# Finding the thickness of a film with (100) faces at which Al4GaP5 (I-4) reaches the wanted band gap

To see where the band gap of Al4GaP5 (I-4) comes to 0.918 eV within 0.010 eV, I varied the thickness of a film with (100) faces and calculated each case with MS2 in GPAW 26.7.0. The atomic positions and cells were taken from a prior PBEsol relaxation. Of all the settings, only 4.3, 8.6, 13 and 17.3 Å are open to me for runs.

The first calculation was at 13 Å. It came out at 1.079 eV. Since the value was too high and one run says nothing about the direction, I checked 17.3 Å too and found 1.153 eV. Wrong direction. On the other side, at 8.6 Å, I got 0.916 eV. This meets the target of 0.918 eV within the tolerance, and I ended the search after three runs.

Here is the full list of runs, in the order I ran them.

```
thickness (Å)  band gap (eV)
13                     1.079
17.3                   1.153
8.6                    0.916
```